At which strain along [110] under uniaxial stress does the phonon-limited electron mobility at 300 K across the stress of ZnTe (zinc blende) reach 1199.70 cm²/(V s), within 4.00 cm²/(V s)? We answer this with r2SCAN calculations in VASP. The mobility also draws on other calculations: HSE06 bands from VASP, and GGA electron–phonon couplings from Quantum ESPRESSO. The accessible settings are restricted to -2.4, -1.2, 0, +1.2 and +2.4 %.

We start at +1.2 % and obtain 1217.17 cm²/(V s). The value is too high. To learn which way to move, a second run at 0 % is made, giving 1231.68 cm²/(V s).

Drawing a straight line through the last two results points to about +2.6 %. The run at +2.4 %, closest to this, gives 1201.59 cm²/(V s). This value falls inside the tolerance, which concludes the search.